To find the pressure that brings the lattice parameter b of ZrTi9Ge6 (Amm2) to 13.3600 Å (within 0.0100 Å), a series of PBE calculations was run in SIESTA. Only the following settings can be checked: 0, 3, 6 and 9 GPa.

A first calculation at 0 GPa returns 13.4445 Å. So far the value is too high, and pressure usually shortens the lattice parameters. On that basis 3 GPa is next. Outcome: 13.3569 Å. With 13.3569 Å at 3 GPa, the target is reached in two runs. Between the runs, interpolation puts exactly 13.3600 Å at about 2.89 GPa.